### Which of the crystals of space group I-42d that contain sulfur reaches a given shear modulus

The runs below search 9 crystals of space group I-42d that contain sulfur for one whose shear modulus is 27.2 GPa, allowing 0.9 GPa either way. Each run covers one candidate and uses PBEsol in the unnamed code.

The following table collects the formation energy of the candidates, as found in earlier calculations.

```
candidate	formation energy (eV/atom)
AgBS2	-0.30
LiGaS2	-1.05
MgHgS2	-0.81
Ga2GeS	-0.31
LiBS2	-0.86
CuInS2	-0.52
LiAlS2	-1.29
NaGaS2	-0.97
NaAlS2	-1.22
```

For crystals of space group I-42d that contain sulfur, the formation energy and the shear modulus have mostly risen together in earlier results. Those with a higher formation energy tend to have a higher shear modulus, and this guides the choice. For the first candidate, MgHgS2, the calculation gives 16.7 GPa. The last result is too low, so a crystal with a higher formation energy is next: Ga2GeS, whose formation energy is −0.31 eV/atom. It gives 34.6 GPa. By a linear estimate from the last two results, the target corresponds to a formation energy near −0.52 eV/atom. The closest remaining candidate is CuInS2 (−0.52 eV/atom), which yields 26.8 GPa. The search stops here, since this crystal is the one that was looked for.